## Selecting one of the crystals of space group P4/mmm by its elastic constant C11

Which of 9 crystals of space group P4/mmm has an elastic constant C11 of 183.5 GPa, within 10.0 GPa? Candidates are calculated one at a time with PET-OMat-S in UPET 0.3.1.

The volume per atom of each candidate is known from earlier calculations. The values are listed below.

```
candidate	volume per atom (Å³)
Pt2WMo	15.480
Cs2CdPbBr2Cl4	35.672
MnFe2Pd3	14.210
AlFeCo2	11.550
LiCo4Bi2P	19.713
Sc3InN4	11.927
Fe5Pd3Rh2	13.583
Ti2Fe4SnC	11.889
Ti3NbMo4	16.105
```

We rely on a trend found in earlier results for crystals of space group P4/mmm. A larger volume per atom there mostly comes with a lower elastic constant C11. This trend informs which candidate to try.

The first calculation, for MnFe2Pd3, gives 221.9 GPa.

Since the value is too high, Ti3NbMo4 is taken next for its larger volume per atom of 16.105 Å³. The result is 186.1 GPa.

The crystal therefore meets the target. No further candidates were examined.